To find which of 10 crystals of space group P1 has a band gap within 0.1 eV of 3.4 eV, I calculated the candidates in turn with LDA, using CP2K 2026.2. I already had the formation energy of every candidate from previous calculations, listed below.

| candidate | formation energy (eV/atom) |
|---|---|
| MgZn3Si2Ge2N8 | −0.9471 |
| ZrSi3Ge5Pb | 0.1586 |
| Ga4In2SbAs3P2 | −0.2661 |
| ScTiInSiO7 | −3.0532 |
| Mg3ZnSi2Ge2N8 | −1.1167 |
| Ga2In6Te6SeS | −0.3294 |
| ScAl6Ga4InN12 | −1.3122 |
| ScAl6Ga3In2P12 | −0.5084 |
| Ge4Sn2TeSe5 | −0.2335 |
| GaAg2BSeS3 | −0.4417 |

From what we already know about crystals of space group P1, a smaller band gap usually comes with a higher formation energy. That guided the next pick.

For GaAg2BSeS3, my first calculation, I got 1.4 eV.

As the last result was too low, the search moved to a lower formation energy and took Mg3ZnSi2Ge2N8 (−1.1167 eV/atom), giving 3.4 eV.

So this one fits, and I did not need to look further.